The task was to find the strain along [010] under uniaxial stress that brought the volume per atom of MgZn4CdO6 (Cm) to 13.02 Å³, within 0.01 Å³. Calculations were done with PBE in VASP. The available runs covered -2.4, -1.6, -0.8 and 0 % and no other settings.

Starting at 0 %, we obtained 13.05 Å³.

So far the value had been too high. As stretching a crystal usually gives it more volume, the search continued at -0.8 %, where the result was 13.02 Å³.

It was within the tolerance, so the search stopped there.